One at a time, 12 crystals that contain indium are examined with MACE-MPA-0 in MACE to find a crystal whose transverse speed of sound comes to 2.213 km/s, within 0.100 km/s. The following table gives the mean nearest-neighbour distance for every candidate, taken from earlier calculations.

```
candidate,structure,mean nearest-neighbour distance (Å)
Al2In4Sb3P3,P3m1,2.593
ScIn3Fe2S8,R-3m,2.415
YScAlInO6,R3,2.026
Sc5InN6,P-6m2,2.158
AlIn3N4,P-43m,2.022
YSc2InN4,I-4m2,2.260
Al2Ga3InAs3N3,P31m,2.111
AlGa2In3As4P2,C222,2.501
Nb6InCd,Pm-3,2.722
Ca3In3CdPb,R-3m,3.357
GaInS3,P6_3/mmc,2.471
InCu2Au2Sb,I4mm,2.731
```

Among crystals that contain indium, previous calculations indicate that a larger mean nearest-neighbour distance usually goes with a lower transverse speed of sound. This trend informs which candidate to examine next.

The first calculation, for Al2Ga3InAs3N3, yields 2.612 km/s.

Too high, then. Moving to a larger mean nearest-neighbour distance leads to YSc2InN4 (2.260 Å), for which the calculation returns 4.653 km/s.

With YSc2InN4, the value moved in the wrong direction, a reminder that the mean nearest-neighbour distance is only a rough guide. The search proceeds. With the value above the target, InCu2Au2Sb is chosen for its larger mean nearest-neighbour distance of 2.731 Å. Its result is 1.337 km/s.

The target should lie near a mean nearest-neighbour distance of 2.607 Å, by a straight line through the last two results. Al2In4Sb3P3 has 2.593 Å, the nearest value left. The calculation gives 2.191 km/s.

With this value close to 2.213 km/s, the search has found its crystal after four runs.